### TiCd2SnO6 (R3): the biaxial strain in the (0001) plane required for a prescribed band gap

For TiCd2SnO6 (R3), we searched for the biaxial strain in the (0001) plane yielding a band gap of 2.064 eV within 0.010 eV, with each run calculated at the PBEsol level in GPAW 26.7.0. Runs can be carried out only at -2, -1, 0, +1 and +2 %, with no intermediate settings.

The first run, at 0 %, gives 2.137 eV. With the value above the target and only one point available, we added a run at -1 %, which yields 2.192 eV. From a straight line through the last two points, the target should lie at roughly +1.3 %. The run at +1 %, the nearest setting available, yields 2.070 eV. Since this is within the tolerance, the search is complete after three runs.